**A target minimum direct gap among crystals of four elements**

Aim: among 10 crystals of four elements, find one with a minimum direct gap of 4.254 eV, within 0.200 eV. Candidates are calculated one by one with r2SCAN+D3(BJ) in the unnamed code. Earlier calculations give the volume per atom of each candidate:

```
candidate    structure  volume per atom (Å³)
Ba2LaSbO6        Fm-3m                 16.13
Sc4TeSeC2          R3m                 22.10
WMoTe2Se2         P3m1                 22.89
ZrHfSe2S2         P3m1                 23.95
In2Bi2Te3S3         Pm                 28.91
Ba2LuSbO6        Fm-3m                 14.50
H4SeCN2         P2_1/c                 12.52
LuYAl2O6          Imm2                  9.92
La2MgGeO6          R-3                 11.61
Sb4Te4SeS         P2/m                 30.37
```

Among crystals of four elements, those whose volume per atom is larger have mostly shown a smaller minimum direct gap in earlier results. The search uses this as a guide.

1. First up is LuYAl2O6, at 5.143 eV.
2. The result is too high. Next comes H4SeCN2, whose volume per atom is larger (12.52 Å³). It gives 4.255 eV.

This crystal fits the target, so the search stops here.